Finding the share of Se replaced by Te that gives Ga2Se3 (Cc) the wanted lattice parameter b

Here the target is a lattice parameter b of 12.0783 Å for Ga2Se3 (Cc), within 0.0700 Å, and the quantity we vary is the share of Se replaced by Te. Calculations are done with HSE06 in VASP 6.6.1. Keep in mind that calculations are available only at 0, 33.3, 66.7, 83.3 and 100 %, so the answer has to be one of these settings.

The first run, at 83.3 %, gives 12.6664 Å. Too high. To learn which direction helps, we make a second run at 33.3 % and obtain 12.1994 Å. Since the last step helped but did not reach the target, we push on to 0 % and get 11.8539 Å. Neither 0 % nor 33.3 % gives a result within the tolerance, although the target of 12.0783 Å lies between them and they are adjacent settings. The closest result is the one for 33.3 %, namely 12.1994 Å. A straight-line estimate between the two places the target at about 22 %.